For K2TeOF4 (Cmcm), the pressure is sought that gives a mean nearest-neighbour distance of 2.10 Å, with a tolerance of 0.01 Å. All runs use PBEsol in CP2K. Only the settings 0, 5, 10 and 20 GPa are available for the calculations.

First setting: 10 GPa. Result: 2.14 Å. At this stage the result is too high, and pressure usually brings the atoms closer together. Setting 20 GPa is therefore run next. It gives 2.11 Å. The value is within the tolerance, which ends the search after two runs.